Which biaxial strain in the (010) plane gives ZnPbS2 (Cm) a strain normal to the plane of -0.32 %, within 0.07 %? To find out, we ran PBEsol calculations in SIESTA at several settings. Only the settings -1.5, -0.75, +0.75 and +1.5 % were available for the runs.

At +1.5 %, the starting point, the result is -0.67 %.

Because a crystal that is stretched in a plane usually gets thinner across it, a result that is too low tells us which side of the range to try next. We therefore choose +0.75 % and obtain -0.34 %.

This lies within the tolerance, which completes the search.